Calculations with LDA in SIESTA 5.4.2 are used to find the strain along [0001] under uniaxial stress at which Mg4SiSnO8 (P3m1) has a band gap of 2.91 eV, to within 0.01 eV. At settings other than 0, +0.5, +1 and +1.5 %, no runs could be done.

At +1.5 %, the first calculation gives 2.88 eV. With the first run at the limit of the range and its value too low, only the settings on the far side were left to try. +1 % came next and gave 2.91 eV. The result lies close enough to 2.91 eV to count as a match, and the search stopped here.